**Biaxial strain in its plane required for a given film height of BiTeI (single layer)**

For BiTeI (single layer), the biaxial strain in its plane is varied until the film height equals 3.721 Å within 0.007 Å. Each run uses PBEsol in GPAW. The settings at which a run can be performed are -1, 0, +1 and +2 %, and no intermediate values are available.

Starting point: +2 %, with a result of 3.674 Å. Because the starting setting lies at the edge of the range and its result is too low, the remaining settings all lie on one side. Of these, +1 % is run next and yields 3.718 Å. That lies within the tolerance, so no further run is needed. Total: two runs.